Which of the 11 crystals that contain sulfur has a band gap of 1.562 eV, within 0.060 eV? We calculate the band gap of one candidate after another with LDA in FLEUR. Before these calculations, the structures were relaxed with PBEsol, which is not the method used for the values themselves.

The mean atomic mass is already known for every candidate and is listed below:

```json
[
  {"candidate": "CdCoS2 (R3m)", "mean atomic mass (u)": 58.87},
  {"candidate": "TiCu4S4 (I-42m)", "mean atomic mass (u)": 47.81},
  {"candidate": "InAgS2 (P3m1)", "mean atomic mass (u)": 71.70},
  {"candidate": "Cd2TeS (P4/mmm)", "mean atomic mass (u)": 96.12},
  {"candidate": "BaCuSF (P4/nmm)", "mean atomic mass (u)": 62.98},
  {"candidate": "Be4TeS3 (P-43m)", "mean atomic mass (u)": 32.48},
  {"candidate": "NaLaSO (P4/nmm)", "mean atomic mass (u)": 52.49},
  {"candidate": "PbS (rock salt)", "mean atomic mass (u)": 119.63},
  {"candidate": "ZnSn3S4 (Pm-3m)", "mean atomic mass (u)": 68.72},
  {"candidate": "ZrSn3S8 (R-3m)", "mean atomic mass (u)": 58.65},
  {"candidate": "KPt2S3 (R-3m)", "mean atomic mass (u)": 87.57}
]
```

To decide which candidate to try, we rely on earlier results for crystals that contain sulfur, in which those with a higher mean atomic mass mostly have a smaller band gap. BaCuSF is calculated first, and its band gap is 1.456 eV. The result is too low, so we pick CdCoS2, which has a lower mean atomic mass of 58.87 u. Its calculation gives 0.000 eV. This goes against the rule of thumb, since CdCoS2 lands further from the target. Other things than the mean atomic mass matter too, and the search carries on. Since the result is below the target, we turn to a crystal with a lower mean atomic mass, namely Be4TeS3 (32.48 u). It gives 1.592 eV. That is the answer: Be4TeS3, with a value of 1.592 eV, meets the target of 1.562 eV, found after three runs.